In this example we search for a value of the biaxial strain in the (111) plane. At that value, the density of CsCl (CsCl type) should be 4.241 g/cm³, give or take 0.007 g/cm³. We use PBEsol in Quantum ESPRESSO for every run. Keep in mind that only a few settings are available. They are -1.5, -0.75, 0, +0.75 and +1.5 %.

We begin at -0.75 %. The first run gives 4.212 g/cm³.

The current value is too low. Here the physics helps, since stretching a crystal usually lowers its density. The next setting is therefore -1.5 %. It gives 4.244 g/cm³.

This is within the tolerance. So the search stops here.